We search for the biaxial strain in the (110) plane that sets the mean nearest-neighbour distance of ZnSnP2 (I-42d) to 2.417 Å within 0.001 Å. Each run uses PBEsol+D3 in SIESTA 5.4.2. Calculations are available only at 0, +1, +2 and +3 %.

We start at 0 %. This gives 2.393 Å. The current result is too low. It is known that stretching a crystal usually moves its atoms apart. This points to +1 %, which yields 2.400 Å. Fitting a straight line to the last two points gives roughly +3.4 %. The nearest setting we can use is +3 %. It returns 2.417 Å. With this result inside the tolerance, the search stops.